We look for the biaxial strain in the (001) plane that gives GaCdCu (Pmmm) a volume per atom of 17.366 Å³, to within 0.030 Å³. Each run is a PBEsol calculation in VASP. Each run must use one of the listed settings. These are -2.25, -1.5, -0.75 and 0 %.

The first run, at 0 %, gives 17.769 Å³. Our value is too high. Because stretching a crystal usually gives it more volume, the search moves toward −1.5 %. That run gives 17.380 Å³. That is close enough to 17.366 Å³. The search stops after two runs.